## Selection by electron affinity from films with (11-20) faces

Among 15 films with (11-20) faces, which one has an electron affinity of 5.01 eV to within 0.07 eV? I find out by calculating candidates one by one with PBE, in Quantum ESPRESSO.

From earlier calculations, the candidates have the band gaps shown here.

```
candidate	crystal structure	film	band gap (eV)
AlGaO3(11-20)	R-3	4.9 Å	2.0
In2BAs3(11-20)	P3m1	6.1 Å	0.3
AlInCdO4(11-20)	R3m	5.0 Å	0.9
SiGe(11-20)	R-3m	6.0 Å, H-capped	1.4
MgZn3SeS3(11-20)	R3m	3.9 Å	3.0
Al2InN3(11-20)	P3m1	9.8 Å	1.1
SnPbTeS(11-20)	R3m	4.4 Å	1.3
Al4GaAs5(11-20)	R3m	6.1 Å	0.3
Al2GaSb3(11-20)	P3m1	4.4 Å	1.3
CdGeN2(11-20)	R3m	8.4 Å	0.2
Si3Sn(11-20)	R3m	12.2 Å, H-capped	0.9
ZnCdO2(11-20)	P3m1	5.2 Å	1.1
LaAlCu2O4(11-20)	–	8 Å, Al at the surface	2.1
Al2Ga3As5(11-20)	R3m	4.1 Å	1.7
SnGeSiC(11-20)	R3m	3.8 Å	0.8
```

I choose candidates with the help of earlier results for films with (11-20) faces: in these, the band gap and the electron affinity mostly move in opposite directions, so a larger band gap points to a smaller electron affinity.

1. I start with Al2GaSb3(11-20) and obtain 3.73 eV.
2. To bring the value up I take In2BAs3(11-20), whose band gap of 0.3 eV is smaller. It yields 4.25 eV.
3. Too low. I therefore pick CdGeN2(11-20), whose band gap is smaller at 0.2 eV, and obtain 5.00 eV.

This crystal fits 5.01 eV, and it ends the search after three runs.